Locating a crystal with a set mean nearest-neighbour distance among crystals that contain silver

Which of 9 crystals that contain silver has a mean nearest-neighbour distance of 2.9004 Å, within 0.0400 Å? The mean nearest-neighbour distance is calculated with PBE in Quantum ESPRESSO 7.5, one candidate at a time. For all candidates the mean atomic mass is known and listed below.

| candidate | mean atomic mass (u) |
|---|---|
| Ta2CuAgS4 (P3m1) | 82.69 |
| Cu6AgPt (P-6m2) | 85.53 |
| Ni2AgSn (Heusler) | 85.99 |
| CoAgO2 (P6_3/mmc) | 49.70 |
| KIn2AgSe4 (I-4) | 86.56 |
| Cs2CrAgCl6 (P-3m1) | 63.84 |
| NbAg3 (Cu3Au type) | 104.13 |
| AlAgSeO (R3m) | 57.46 |
| LiTaNbAgO6 (C2) | 48.47 |

The choice is guided by earlier results for crystals that contain silver: a higher mean atomic mass usually comes with a larger mean nearest-neighbour distance.

Starting with Ta2CuAgS4 gives a mean nearest-neighbour distance of 2.3914 Å.

The value falls short of the target, so the next candidate has a higher mean atomic mass. NbAg3, at 104.13 u, gives 2.9580 Å.

This is too high, so the next candidate has a lower mean atomic mass: KIn2AgSe4, with 86.56 u. It gives 2.7061 Å.

No crystal met the search. The wanted mean atomic mass, inferred from the results and the rule guiding the search, lies between 86.56 u and 104.13 u. No remaining candidate has a value in that range. The result nearest to it was NbAg3's, 2.9580 Å.